At which pressure does the density of CoRuMo4 (R-3m) reach 9.291 g/cm³, within 0.010 g/cm³? PET-OMat-S calculations in UPET are used to find out. Runs are available only at 0, 1.5, 3 and 6 GPa.

The search starts at 0 GPa, where the value is 9.160 g/cm³.

The current value is too low, and pressure raises the density. This points to 3 GPa as the next setting. It gives 9.295 g/cm³. The result matches the target of 9.291 g/cm³ within the tolerance, so the search stops after two runs.